Which of 12 crystals that contain sulfur has a minimum direct gap of 5.065 eV, give or take 0.100 eV? To answer this, we calculate the minimum direct gap of one candidate after another, using PBE0@PBE in GPAW 26.7.0. All calculations start from structures that were relaxed with PBE in a previous step.

The mean atomic mass of every candidate is known in advance and is given in the following table.

```
candidate      structure  mean atomic mass (u)
Li2S        antifluorite                 15.31
Ag2S               Pn-3m                 82.60
MgZn3Se2S2          P3m1                 55.31
Al2S3               P6_1                 30.03
Ba2Hf2SO5           Pmmm                 74.37
Bi2TeS2           I4_1md                121.94
In2SeS            Pmn2_1                 85.17
SnPb2S4             Ama2                 94.48
MgZn3S4             Amm2                 43.59
MgPbSeS              R3m                 85.63
MgHg3S4             Amm2                 94.29
WS3               P4/ncc                 70.00
```

Among crystals that contain sulfur, earlier results show that the minimum direct gap is mostly smaller when the mean atomic mass is higher, which gives us a sensible order in which to test the candidates.

We begin the search with Ba2Hf2SO5, obtaining a minimum direct gap of 4.419 eV. Too low. A crystal with a lower mean atomic mass should bring us closer, so we try MgZn3Se2S2 with 55.31 u, which gives 3.213 eV. The rule of thumb fails for MgZn3Se2S2, whose result lies further from the target than before. The mean atomic mass alone does not settle the matter, and we carry on. Because the value is below the target, we look for a lower mean atomic mass and take Li2S (15.31 u). Its result is 5.957 eV. A straight line through the last two results puts the target at a mean atomic mass of about 28.31 u. Of the candidates left, Al2S3 is closest, at 30.03 u. It gives 5.024 eV. The search among the crystals is complete, since this one meets the target of 5.065 eV.